At what biaxial strain in the (001) plane does Ni2Pt2Si3Ge (Pm) reach a mean nearest-neighbour distance of 2.359 Å, within 0.001 Å? I worked it out with PET-OMat-S calculations in UPET. Runs are only possible at -1.6, -0.8, 0, +0.8 and +1.6 %, so I'll stick to those.

My first run was at 0 %, which gives 2.355 Å.

At this point the value is too low. Since stretching a crystal usually moves its atoms apart, I moved to +0.8 %, which gave 2.358 Å.

That falls inside the tolerance, and the search took two runs in total.